At which pressure does the lattice parameter c of TiSiC2 (P6_3mc) come to 10.1204 Å, within 0.0200 Å? We determine this with LDA in Quantum ESPRESSO 7.5. Only the settings 0, 4, 8 and 12 GPa are open to calculation.

At 0 GPa, the first run yields 10.1789 Å. So far the result is too high, and pressure usually shortens the lattice parameters. The search therefore continues with 8 GPa and obtains 9.9664 Å. A straight line through the two latest results crosses the target near 2.2 GPa. We therefore calculate at 4 GPa, the nearest setting, and get 10.0740 Å. The target of 10.1204 Å lies between the results for 0 GPa and 4 GPa, two neighbouring settings, but neither result falls within the tolerance. The closer of the two is 4 GPa, with 10.0740 Å. A straight line between both results reaches the target at about 2.2 GPa.